Which of 8 crystals that contain fluorine has a minimum direct gap of 6.47 eV, within 0.20 eV? We calculate the minimum direct gap for one candidate at a time, with r2SCAN in VASP. The atom positions and cell shapes come from an earlier relaxation with r2SCAN+D3(BJ). For each candidate, the table shows its known mean atomic mass.

```
candidate,mean atomic mass (u)
GeF4 (C2/c),30
Cs2CdCl2F2 (P4/mmm),70
SiF4 (C2/c),21
SnF4 (C2/c),39
PbF4 (C2/c),57
SnH4N2F2 (C2/m),21
HgF (I4/mmm),110
Na2CdCl2F2 (P4/mmm),38
```

A rule of thumb guides the next pick. In earlier results for crystals that contain fluorine, those with a higher mean atomic mass mostly have a smaller minimum direct gap. For Cs2CdCl2F2, the first candidate, the minimum direct gap is 4.50 eV. That falls short. Next is Na2CdCl2F2, whose mean atomic mass is lower at 38 u. The calculation yields 4.63 eV. The result is below the target. We turn to a crystal with a lower mean atomic mass: SiF4, at 21 u. Its result is 8.93 eV. Draw a straight line through the last two points. It reaches the target at a mean atomic mass of roughly 31 u. GeF4, at 30 u, is the closest match left. It gives 6.58 eV. The result is within the tolerance of the target value. This crystal is the answer.